The 16 tin-doped crystals considered here are calculated one at a time with PBEsol in VASP 6.6.1, until one gives a substitution energy of 1.621 eV within 0.300 eV. For each candidate, the distance to the site's neighbours has already been calculated. The values are as follows.

| candidate | crystal structure | defect | mean distance to neighbours (Å) |
|---|---|---|---|
| In4Sb3As | P3m1 | Sn-doped, cell of 32 atoms | 2.802 |
| Al3AsP2 | Imm2 | Sn-doped, cell of 30 atoms | 2.568 |
| YSc3O6 | R3 | Sn-doped, cell of 40 atoms | 2.208 |
| InAgAu | half-Heusler | Sn-doped, cell of 24 atoms | 2.741 |
| TaVO5 | P4/nmm | Sn-doped, cell of 28 atoms | 1.928 |
| Ga2In4As5P | P3m1 | Sn-doped, cell of 36 atoms | 2.734 |
| Ti3CN2 | P-3m1 | Sn-doped, cell of 24 atoms | 2.194 |
| Ga4AsP3 | R3m | Sn-doped, cell of 32 atoms | 2.549 |
| SrTiO3 | I4/mcm | Sn-doped, cell of 40 atoms | 2.032 |
| Al2Cu | antifluorite | Sn-doped, cell of 24 atoms | 2.553 |
| GeBiSbSe4 | – | Sn-doped, sheet, cell of 28 atoms | 2.915 |
| ScAuO2 | R-3m | Sn-doped, cell of 28 atoms | 2.203 |
| HfWO4 | Cmmm | Sn-doped, cell of 24 atoms | 2.169 |
| Al5Co2 | P6_3/mmc | Sn-doped, cell of 28 atoms | 2.653 |
| HfTi3N4 | R-3m | Sn-doped, cell of 32 atoms | 2.157 |
| ZnAl | WC type | Sn-doped, cell of 36 atoms | 2.898 |

For tin-doped crystals, earlier calculations indicate that the substitution energy is mostly lower where the distance to the site's neighbours is larger. The selection of candidates follows this trend.

Sn-doped Ga2In4As5P is taken first. Its substitution energy is 1.298 eV.

The result falls short of the target. The next candidate is therefore Sn-doped Al5Co2, whose distance to the site's neighbours is smaller at 2.653 Å, and it yields 1.764 eV.

As the value meets the target of 1.621 eV within the tolerance, the search ends with this crystal.